Runs with PBEsol in GPAW 26.7.0 are to find the biaxial strain in the (10-10) plane at which the Drude plasma energy of WC (WC type) is 3.20 eV, within 0.01 eV. Runs are possible only at 0, +0.75, +1.5 and +2.25 %.

Beginning at 0 %: 3.32 eV. Since the first run already sat at an end of the range and came out too high, the search can only move the other way. +1.5 % gives 3.14 eV. By a linear estimate the target lies at about +1.00 %. Next run at +0.75 %, the nearest setting: 3.20 eV. That meets the target of 3.20 eV within tolerance after three runs. Search complete.